Search among crystals that contain aluminium for a target formation energy

Using PBEsol in VASP, calculate the formation energy of 10 crystals that contain aluminium one by one until one comes to -0.5485 eV/atom within 0.1000 eV/atom. Known mean atomic mass for all candidates:

```json
[
  {"candidate": "AlCu7", "structure": "P-6m2", "mean atomic mass (u)": 58.98},
  {"candidate": "AlTlF4", "structure": "P4/mmm", "mean atomic mass (u)": 51.23},
  {"candidate": "Al2GeSnO6", "structure": "R3", "mean atomic mass (u)": 34.13},
  {"candidate": "Al2Ga3Bi3O12", "structure": "R3", "mean atomic mass (u)": 54.10},
  {"candidate": "AlInSe3", "structure": "Cm", "mean atomic mass (u)": 75.74},
  {"candidate": "Mn12AlGa3", "structure": "Im-3m", "mean atomic mass (u)": 55.96},
  {"candidate": "LaScAl2O6", "structure": "Imm2", "mean atomic mass (u)": 33.38},
  {"candidate": "AlNi2Cu2IrMo2", "structure": "Pmmm", "mean atomic mass (u)": 81.95},
  {"candidate": "AlNiAg", "structure": "I4mm", "mean atomic mass (u)": 64.52},
  {"candidate": "AlGa3Ag4Se8", "structure": "C2", "mean atomic mass (u)": 81.21}
]
```

Guide for the search: among crystals that contain aluminium, the mean atomic mass and the formation energy have mostly risen together in earlier results, a higher mean atomic mass going with a higher formation energy. Began with LaScAl2O6 and got -3.3499 eV/atom. Going to a higher mean atomic mass because the value is too low: AlInSe3, mean atomic mass 75.74 u, result -0.6089 eV/atom. This is the crystal sought (target -0.5485 eV/atom). Search stopped after two runs.